The task is to find which of 10 crystals of three elements has a Young's modulus of 50.3 GPa, within 10.0 GPa. We calculate the Young's modulus for one candidate at a time with PET-OMAD-S in UPET.

For each candidate, the mean nearest-neighbour distance is known from previous calculations:

\begin{tabular}{lrr}
\hline
candidate & structure & mean nearest-neighbour distance (Å) \\
\hline
Ca5Br8Cl2 & P4/n & 2.889 \\
TiSnS4 & I-4 & 2.288 \\
Hf3NbN4 & C2/m & 2.211 \\
TlPbI3 & cubic perovskite & 3.341 \\
In3BP4 & P-43m & 2.223 \\
Ga3SbAs2 & Imm2 & 2.482 \\
Sr2PI & R-3m & 3.112 \\
MoTeO6 & P4/mmm & 1.907 \\
Al2AsP & Ima2 & 2.394 \\
Y3AlC & Pm-3m & 2.619 \\
\hline
\end{tabular}

Earlier results for crystals of three elements show that those with a larger mean nearest-neighbour distance mostly have a lower Young's modulus. We use this to guide the choice.

1. For Al2AsP, the first crystal we try, the result is 99.2 GPa.
2. To bring the result down, we choose Y3AlC, whose mean nearest-neighbour distance of 2.619 Å is larger. Its result is 157.2 GPa.
3. The result for Y3AlC breaks the rule of thumb, a reminder that the mean nearest-neighbour distance is not the only factor. The search continues. To bring the result down, we choose Sr2PI, whose mean nearest-neighbour distance of 3.112 Å is larger. Its result is 45.0 GPa.

This crystal meets the target of 50.3 GPa within the tolerance, so we stop after three runs.